Dependence of the mean nearest-neighbour distance of LaScTe (P4/nmm) on thickness of a film with (100) faces

The aim is the thickness of a film with (100) faces that brings the mean nearest-neighbour distance of LaScTe (P4/nmm) to 3.0950 Å within 0.0020 Å. The calculations use MACE-MPA-0 in MACE. Calculations are available only at 4.4, 6.7, 8.9 and 11.1 Å.

At 4.4 Å, the first calculation yields 3.0601 Å.

Starting from an extreme setting, the first run fell short of the target. With one side of the range excluded, 6.7 Å was chosen next and gave 3.0827 Å.

The last step went the right way, yet not far enough. A further run at 8.9 Å gives 3.0911 Å.

We continue in the same direction to 11.1 Å, since the previous step did not go far enough. This gives 3.0958 Å.

The target of 3.0950 Å is thus met within the tolerance, and the search stops here.